### Selecting among crystals of space group Fm-3m by their density of states near the Fermi level

The question addressed here is which of 9 crystals of space group Fm-3m reaches a density of states near the Fermi level of 0.528 states/eV per atom, allowing a deviation of 0.020 states/eV per atom. Candidates were calculated singly with PBE in VASP. Structural relaxation was carried out beforehand with LDA, and the resulting structures were used without further change.

Each candidate is listed below together with its known mean atomic mass.

| candidate | mean atomic mass (u) |
|---|---|
| CoW3 | 152.61 |
| BaLaTi2O6 | 46.80 |
| La2MnRuO6 | 52.98 |
| Ba2SbPS6 | 61.98 |
| Ba2ScSbS6 | 63.37 |
| Sr2LaHfO6 | 58.86 |
| Ba2FeI6 | 121.32 |
| La2AlRuO6 | 50.19 |
| Sr2HfFeO6 | 50.56 |

The selection is guided by earlier results for crystals of space group Fm-3m: in these, a higher mean atomic mass mostly goes with a higher density of states near the Fermi level.

The search begins with Sr2LaHfO6, which gives 0.612 states/eV per atom. The value lies above the target. BaLaTi2O6, whose mean atomic mass is lower at 46.80 u, is therefore calculated next and gives 0.250 states/eV per atom. Linear estimate from the last two results: a mean atomic mass of about 56.06 u. The closest remaining candidate is La2MnRuO6, at 52.98 u. It gives 0.275 states/eV per atom. With three runs completed, the search is closed without a result. The wanted crystal is expected to have a mean atomic mass somewhere between 52.98 u and 58.86 u, according to the results and the rule followed throughout, and no untried candidate meets this condition. The closest value was 0.612 states/eV per atom, found for Sr2LaHfO6.